The task is to find which of 8 crystals of space group Pm that contain carbon has a mean nearest-neighbour distance of 2.159 Å, within 0.010 Å. The mean nearest-neighbour distance is calculated with r2SCAN in the unnamed plane-wave code, one candidate at a time. What we know in advance is the mean atomic mass of each candidate, shown in the table below.

```
candidate   mean atomic mass (u)
ZrSi7C8                     24.0
Si6SnC                      37.4
Ta4Nb3MoC6                  83.6
Zr2NbCN2                    52.6
Zr3HfSi2C2                  66.5
Si7SnC8                     25.7
Si3CN4                      19.0
Ta5Nb3C2N2                 103.0
```

For crystals of space group Pm that contain carbon, previous results indicate that the mean atomic mass and the mean nearest-neighbour distance tend to rise together, those with a higher mean atomic mass mostly having a larger mean nearest-neighbour distance. We use this to pick candidates.

First we calculate ZrSi7C8, which gives 1.895 Å. Too low. Following the rule of thumb, we choose Zr2NbCN2, whose mean atomic mass of 52.6 u is higher, and find 2.193 Å. To bring the value down, we move to a lower mean atomic mass and take Si6SnC, at 37.4 u. The calculation gives 2.165 Å. Since the result is within the tolerance, the search has found its crystal.